### Selecting from crystals of four elements by effective hole mass

This section looks for a crystal among 8 crystals of four elements whose effective hole mass is 1.209 mₑ, within 0.070 mₑ. Candidates are calculated one after another with r2SCAN in VASP 6.6.1. For the crystal structures, a prior relaxation with HSE06+D3 was used. Listed below is the band gap of the candidates, as found in earlier calculations.

\begin{tabular}{lrr}
\hline
candidate & structure & band gap (eV) \\
\hline
H4CSN2 & P-42\_1m & 4.06 \\
H4CN2O & P-42\_1m & 5.66 \\
H3C4S3N & P2\_1/c & 0.81 \\
H4SeCN2 & Pmc2\_1 & 3.28 \\
Sb6Te3Se4S2 & P-1 & 0.89 \\
Bi2TeSeS & C2/m & 0.64 \\
Bi6Te3Se4S2 & P-1 & 1.29 \\
H4SeCN2 & P-42\_1m & 3.69 \\
\hline
\end{tabular}

The choice of candidates follows a pattern seen in earlier results for crystals of four elements: a larger band gap mostly comes with a larger effective hole mass.

For H4SeCN2 (P-42_1m), the first candidate, the result is 2.220 mₑ. Since the value is above the target, a candidate with a smaller band gap is chosen: H4SeCN2 (Pmc2_1), at 3.28 eV. Its result is 1.177 mₑ. Here the search is complete. This is the crystal that matches 1.209 mₑ.